Screening crystals that contain gold for a given mean nearest-neighbour distance

Here 9 crystals that contain gold are screened for a mean nearest-neighbour distance of 2.81 Å, within 0.03 Å. The mean nearest-neighbour distance of each candidate is computed separately with SevenNet-0 in SevenNet 0.13.0. The mean atomic mass of each candidate is already known and listed below.

| candidate | structure | mean atomic mass (u) |
|---|---|---|
| InAuSb | P4/nmm | 144.52 |
| Co2Cu2AgAuSn2 | Pmmm | 98.40 |
| Cs2CuAuO2 | C2/m | 93.06 |
| AlAu2PbO4 | P-3m1 | 86.51 |
| Al5Cu3AgAu | Cm | 63.04 |
| AlAuS2 | P6_3/mmc | 72.02 |
| ScAuO2 | R-3m | 68.48 |
| AuBS2 | P3m1 | 67.97 |
| InNiAu | P6_3/mmc | 123.49 |

Within crystals that contain gold, earlier results show a trend. Those whose mean atomic mass is higher mostly have a mean nearest-neighbour distance that is larger. This trend guides which candidate is taken next.

The first candidate, Cs2CuAuO2, gives 2.27 Å. A result that is too low calls for a higher mean atomic mass. The candidate InAuSb has 144.52 u. It yields 2.93 Å. A straight line through the last two points indicates a mean atomic mass of about 135.16 u, and InNiAu, whose mean atomic mass of 123.49 u is the nearest among the rest, returns 2.67 Å. The search ended after three runs without a match. The results so far and the rule that guided the search place the wanted crystal at a mean atomic mass between 123.49 u and 144.52 u. None of the untried candidates has a mean atomic mass in that interval. The closest result was that of InAuSb, at 2.93 Å.